The aim is the biaxial strain in the (0001) plane that brings the density of states near the Fermi level of CoIr (NiAs type) to 1.515 states/eV per atom, within 0.004 states/eV per atom. Calculations with LDA in FLEUR MaX-R8.1 answer this. All crystal structures were relaxed beforehand with PBE. Runs exist for 0, +1.2, +2.4 and +3.6 % and for no other setting.

At 0 %, the first run yields 1.470 states/eV per atom. The first run used an extreme setting and gave a value below the target, so only settings on one side remain. The next is +1.2 %, which gives 1.486 states/eV per atom. A straight line through the last two runs reaches the target at about +3.4 %. The nearest available setting, +3.6 %, gives 1.553 states/eV per atom. From a straight line through the last two results, the target lies at about +2.2 %. We run at +2.4 %, the nearest setting available, and obtain 1.516 states/eV per atom. This is within tolerance of the target, and the search ends.